Reaching a wanted elastic constant C11 in GaN (wurtzite) by adjusting the strain along [0001] under uniaxial stress

The question for GaN (wurtzite) is this: at which strain along [0001] under uniaxial stress does its elastic constant C11 come to 349.1 GPa, within 0.4 GPa? Calculations with PBEsol in Quantum ESPRESSO 7.5 will tell us. The calculations, however, can be carried out only at -1.6, -0.8, 0, +0.8 and +1.6 %, so any answer has to come from among these settings.

The search opens with a run at 0 %, which gives 345.1 GPa.

Since the result is too low and one point does not reveal the direction, we try +0.8 % next and obtain 343.1 GPa.

The straight line through the two most recent runs crosses the target at about −1.60 %. Taking the closest available setting, −1.6 %, we find 349.2 GPa.

The result therefore lies close enough to the target of 349.1 GPa, and we stop after three runs.